# Tuning the density of HoN (rock salt) through the share of Ho replaced by Y

We look for the share of Ho replaced by Y that gives HoN (rock salt) a density of 10.152 g/cm³, within 0.200 g/cm³, using PET-OMat-S calculations in UPET 0.3.1. The available runs cover 0, 25, 50, 75 and 100 % and nothing in between.

At 25 %, the first calculation yields 9.126 g/cm³. To see which way the value moves after a first result that is too low, we add a run at 75 % and obtain 6.896 g/cm³. Drawing a straight line through the last two points puts the target near 2 %. The closest setting we can use is 0 %, and it yields 10.255 g/cm³. This lies close enough to the target to end the search.